We run Quantum ESPRESSO 7.5 with PBEsol on RuWO4 (Cmmm) and change the biaxial strain in the (100) plane until the density lands on 9.331 g/cm³, within 0.020 g/cm³. The runs are limited to -2.25, -1.5, -0.75 and 0 %, and nothing in between.

We start at 0 % and get 8.997 g/cm³.
Right now we are too low. Here the physics helps: stretching a crystal usually lowers its density. That points us to -0.75 %, which gives 9.109 g/cm³.
Fitting a straight line to the last two results, we land at roughly -2.24 %. The closest setting is -2.25 %, and there we get 9.339 g/cm³.
That is within the tolerance, so we stop here after three runs.